At what biaxial strain in the (110) plane is the mean nearest-neighbour distance of BeO (zinc blende) 1.645 Å, to within 0.001 Å? We find out with MS-B86bl calculations in VASP. Runs are possible only at -1, 0, +1 and +2 %.

We start at +2 % and get 1.665 Å. The current result is too high. It is known that stretching a crystal usually moves its atoms apart. This points to 0 %, which gives 1.659 Å.

The direction is right, but the step is too short. At -1 %, the value becomes 1.645 Å. This lies within the tolerance, so the search ends after three runs.